Among 12 crystals of space group P4/mmm, the aim is to find one with a density of 2.4 g/cm³, within 0.2 g/cm³. The density is calculated with PBE in VASP, one candidate at a time. The mean atomic mass of each candidate needs no new calculation. It is given in the table below.

| candidate | mean atomic mass (u) |
|---|---|
| ZnBe4Se | 30.1 |
| Li3ZrN2 | 23.3 |
| Co3Ru2Si5 | 51.9 |
| SrCr | 69.8 |
| Zn2InO | 65.4 |
| Na2Sb | 55.9 |
| Ti4HBr | 45.4 |
| GaInCd2O4 | 59.2 |
| SnAsTe3 | 115.3 |
| ZrWS4 | 67.2 |
| Ta3Ag | 162.7 |
| Si2N | 23.4 |

In crystals of space group P4/mmm, the density has mostly increased with the mean atomic mass in earlier results. The search relies on this tendency when choosing candidates.

1. First, ZrWS4 is examined. Its density is 5.9 g/cm³.
2. The value exceeds the target, so the search moves to a lower mean atomic mass. The next candidate, Si2N, has 23.4 u. It yields 3.1 g/cm³.
3. The result is above the target. Moving to a lower mean atomic mass leads to Li3ZrN2, whose mean atomic mass is 23.3 u. The calculation gives 2.4 g/cm³.

It meets the target of 2.4 g/cm³ within the tolerance. The search ends after three runs.